The question was which of 9 crystals that contain bromine had a maximum zone-centre phonon frequency without LO shift of 67.56 cm⁻¹, within 7.00 cm⁻¹. The maximum zone-centre phonon frequency without LO shift was calculated for one candidate at a time with PBE in Quantum ESPRESSO. The table below lists the volume per atom of the candidates, as obtained in earlier calculations.

| candidate | structure | volume per atom (Å³) |
|---|---|---|
| CsTlBr2 | P-3m1 | 44.2 |
| In3I2Br | P-6m2 | 41.5 |
| BaBrF | P4/nmm | 26.3 |
| AgBr | zinc blende | 31.5 |
| CsTlIBr | P4/mmm | 49.5 |
| Cs2IBr | R-3m | 55.2 |
| GePbBr4 | C2/m | 31.3 |
| Cs2PtBr6 | Fm-3m | 37.3 |
| Mg2PBr | P3m1 | 23.4 |

Among crystals that contain bromine, earlier results had shown that a larger volume per atom was mostly accompanied by a lower maximum zone-centre phonon frequency without LO shift. I used this to choose the next candidate.

The calculation for In3I2Br, the first candidate, gave 98.62 cm⁻¹. This was too high, so a crystal with a larger volume per atom was tried next: CsTlBr2, with a volume per atom of 44.2 Å³. It gave 87.47 cm⁻¹. Based on a linear estimate from the last two results, the target corresponded to a volume per atom of about 49.0 Å³. Next came CsTlIBr, the nearest remaining candidate (49.5 Å³), which gave 88.77 cm⁻¹. Against the rule of thumb, the result for CsTlIBr lay further from the target than before. The volume per atom therefore did not account for everything, and the search proceeded. Since the result was too high, the next candidate was chosen with a larger volume per atom. This was Cs2IBr (55.2 Å³), which gave 67.13 cm⁻¹. With this result the crystal being looked for had been found, after four runs.